The task was to identify, among 8 crystals of space group P4/mmm that contain oxygen, a crystal with an effective electron mass of 0.45 mₑ ± 0.01 mₑ. I calculated candidates one by one using revPBE in SIESTA 5.4.2. Structural relaxation was done separately, with PBE, before these runs.

The band gap of each candidate is known from earlier calculations and is listed below.

| candidate | band gap (eV) |
|---|---|
| Ba2TaInO6 | 0.95 |
| Ba2ZrTiO6 | 2.19 |
| LiZr2BiO6 | 1.88 |
| Ba2TaGaO6 | 1.22 |
| Ba2SrHf3O9 | 3.60 |
| SrCaTi2O6 | 1.84 |
| SrCaZr2O6 | 3.27 |
| Ba2ScTaO6 | 1.09 |

Among crystals of space group P4/mmm that contain oxygen, earlier results indicate that a larger band gap usually comes with a larger effective electron mass. This tells me which candidate to try. I began with Ba2ZrTiO6, whose effective electron mass I calculated as 0.63 mₑ. Since the value exceeds the target, I took Ba2ScTaO6, whose band gap is smaller at 1.09 eV. The result was 0.45 mₑ. That matches the target of 0.45 mₑ within the tolerance, so this is the crystal I was after.